The task is to find the biaxial strain in the (001) plane at which the density of Ga2O3 (C2/m) reaches 5.78 g/cm³, within 0.02 g/cm³. Calculations with PBE in SIESTA answer this. Calculations are available only at -2.4, -1.2, 0, +1.2 and +2.4 %.

At 0 %, the first run gives 5.59 g/cm³. A result that is too low calls for a change of setting. The change is chosen because stretching a crystal usually lowers its density. -2.4 % is taken next. It yields 5.78 g/cm³. The target of 5.78 g/cm³ is reached within the tolerance. The search ends after two runs.